## Among films that contain carbon: which crystal has the ionisation energy we need

Which of 11 films that contain carbon has an ionisation energy of 4.98 eV, within 0.06 eV? We calculate the ionisation energy with PBEsol in VASP 6.6.1, one candidate at a time.

We already know the band gap of each candidate from earlier calculations:

```
candidate              crystal structure                     film  band gap (eV)
Si4GeC(010)                         Imm2                    3.6 Å           0.25
PbCO3(010)                             –    8 Å, O at the surface           3.54
CaMgC2N4(010)                       C2/m                    5.2 Å           2.74
B2CS(11-20)                          R3m                    5.8 Å           0.50
K3Ca3Se2C3O7F3(11-20)                  –   8 Å, Se at the surface           2.87
BC2N(110)                         P222_1                    5.1 Å           1.35
Al2CS(11-20)                         R3m                    3.4 Å           1.80
GeSiC2(11-20)                        R3m          4.7 Å, H-capped           2.69
ZnSnTeC(11-20)                       R3m                    7.6 Å           0.46
K4SeC4S3N4(010)                        –  13 Å, Se at the surface           3.96
Ga4C3(11-20)                        R-3m                    8.4 Å           0.39
```

We can lean on earlier results for films that contain carbon. In those, crystals with a larger band gap mostly had a higher ionisation energy. The choice follows this trend.

First candidate: K3Ca3Se2C3O7F3(11-20). Its ionisation energy is 5.08 eV. That is too high. So next we pick a crystal with a smaller band gap: GeSiC2(11-20), at 2.69 eV. It gives 4.97 eV. That is close enough to 4.98 eV. This crystal is the one we wanted.